Among 13 crystals of three elements, the one with a density of states at the Fermi level of 0.422 states/eV per atom is to be found, to within 0.020 states/eV per atom. The candidates are calculated one at a time in the unnamed plane-wave code with r2SCAN. For the relaxation of the crystal structures, which was done before these calculations, rVV10 had been used. For all candidates, the mean atomic mass is known in advance. It is given in the table below.

| candidate | mean atomic mass (u) |
|---|---|
| Mo3Se2S4 (P-3m1) | 63.78 |
| Ga2Ge2Te5 (P-3m1) | 102.52 |
| ReMoS4 (P-6m2) | 68.40 |
| NiBN2 (P-6m2) | 24.38 |
| RuBN2 (P-6m2) | 34.97 |
| V3Se2S4 (P-3m1) | 48.78 |
| FeBN2 (P-6m2) | 23.67 |
| Ti3Se2S4 (P-3m1) | 47.75 |
| VBN2 (P-6m2) | 22.44 |
| ReMoSe4 (P-6m2) | 99.67 |
| ReMoTe4 (P-6m2) | 132.09 |
| Re2SeS3 (P3m1) | 91.26 |
| MnBN2 (P-6m2) | 23.44 |

In earlier results for crystals of three elements, crystals with a higher mean atomic mass mostly showed a higher density of states at the Fermi level. Candidates are therefore picked with this trend in mind.

To begin with, the density of states at the Fermi level of VBN2 is calculated. It is 0.319 states/eV per atom. The result lies below the target. For this reason Ti3Se2S4 is taken next, as its mean atomic mass is higher (47.75 u). A value of 0.122 states/eV per atom is obtained. The result for Ti3Se2S4 has moved away from the target, against the rule of thumb. So mean atomic mass is not all that counts, and the search is continued. A higher mean atomic mass should bring the value up, so ReMoSe4 is chosen, with 99.67 u. Its result is 0.439 states/eV per atom. With this crystal the target is reached, so no further candidates need to be calculated.